### Searching over the thickness of a hydrogen-capped film with (110) faces for a chosen ionisation energy of Si (diamond)

Using optB88-vdW in SIESTA, I searched for the thickness of a hydrogen-capped film with (110) faces at which Si (diamond) has an ionisation energy of 4.935 eV, within 0.010 eV. The available runs are at 3.8, 7.7, 11.5 and 15.4 Å, and computing at any other setting was not possible.

At 15.4 Å, the first calculation comes out at 4.906 eV. With the first run at the end of the range already too low, the search could only move one way. Running 7.7 Å gave 5.020 eV. The target lies between the results at 7.7 Å and 15.4 Å, so the next run is at 11.5 Å, in between. It gives 4.939 eV. Close enough: the result is within tolerance, and three runs were needed in total.